### Searching among crystals that contain nitrogen for a prescribed formation energy

Among 13 crystals that contain nitrogen, a crystal with a formation energy of -0.773 eV/atom within 0.070 eV/atom is sought. The candidates are calculated one after another with revTPSS in VASP. The following table lists the candidates together with their mean nearest-neighbour distance, taken from earlier calculations.

```
candidate	structure	mean nearest-neighbour distance (Å)
HfSi5N8	R-3m	1.845
VMoN2	P-3m1	2.096
CdGeN2	R-3m	1.879
B2SbN	P3m1	1.784
CdCN2	R-3m	1.523
GaN	wurtzite	1.953
Sn3N4	Fd-3m	2.131
YAlGaN3	Imm2	2.091
Sc3In4BN8	P3m1	2.030
TaN	WC type	2.228
AlIn2PN2	I-4m2	2.138
YInN2	P-3m1	2.388
ZrMoN2	P4/mmm	2.225
```

For crystals that contain nitrogen, it is known from earlier results that the formation energy is mostly lower where the mean nearest-neighbour distance is larger. This relation served as a guide in the search.

1. The search is begun with TaN, giving -1.208 eV/atom.
2. The result lies below the target. Accordingly, VMoN2, whose mean nearest-neighbour distance of 2.096 Å is smaller, is calculated next and gives -0.803 eV/atom.

The target of -0.773 eV/atom is reached within the tolerance, and the search was completed after two runs with this crystal.